Using PBE in Quantum ESPRESSO, I looked for the biaxial strain in the (100) plane that brings the volume per atom of Ga3AsN2 (I-4m2) to 15.103 Å³, to within 0.040 Å³. Keep in mind that we can run it at -4.5, -3, -1.5 and 0 %, and at no other setting.

The first setting tried was -4.5 %, and it gave 14.306 Å³. The value so far is too low. Since stretching a crystal usually gives it more volume, the next setting belongs on the side that corrects this, so I tried -1.5 %, which gives 14.844 Å³.

Going by a straight line through the last two points, the target should be reached near -0.1 %. The nearest available setting, 0 %, gave 15.121 Å³. That meets the target within the tolerance, so there was no need to go further. In all, the search used three runs.

The table below lists every run from the steps above, in the order they were done.

```
strain (%)  volume per atom (Å³)
-4.5                      14.306
-1.5                      14.844
0                         15.121
```